Calculations with LDA in Quantum ESPRESSO are performed on one candidate at a time to find which of 12 crystals that contain aluminium has a formation energy of -0.35 eV/atom, within 0.04 eV/atom.

As a starting point, the volume per atom of each candidate, as determined in earlier calculations, is shown below.

```
candidate          volume per atom (Å³)
Al2NiRu (P4/mmm)                  12.21
Al3InP4 (P-4m2)                   21.08
Al2PN (R3m)                       14.62
Al3NiRu2 (P-3m1)                  12.37
Al6As5P (P3m1)                    21.97
AlB3N4 (P-43m)                     6.83
Al6Sb2As3P (Pmm2)                 23.82
AlGaO3 (C2/m)                      9.64
Al3AsP2 (P3m1)                    20.79
AlIn7As2P6 (Pm)                   24.67
Al3B3Sb2N4 (Cm)                   13.57
Al3InN4 (Cmmm)                     9.16
```

In earlier results for crystals that contain aluminium, crystals with a larger volume per atom were mostly found to have a higher formation energy, and this was taken into account in choosing the next candidate.

For Al2NiRu, the first crystal calculated, the formation energy comes out as -0.70 eV/atom. This result is too low, so a crystal with a larger volume per atom is taken next: Al2PN, with a volume per atom of 14.62 Å³. It gives -0.81 eV/atom. For Al2PN, the result departs from the target rather than approaching it, which shows that the volume per atom does not fully determine the outcome. The search proceeds. To raise the result, a crystal with a larger volume per atom is selected: Al3AsP2 (20.79 Å³). Its calculation yields -0.55 eV/atom. The value is too low, and Al6As5P, having a larger volume per atom of 21.97 Å³, is therefore examined. It gives -0.49 eV/atom. The result lies below the target. Accordingly, Al6Sb2As3P, whose volume per atom of 23.82 Å³ is larger, is calculated next and gives -0.35 eV/atom. The target of -0.35 eV/atom is reached within the tolerance, and the search was completed after five runs with this crystal.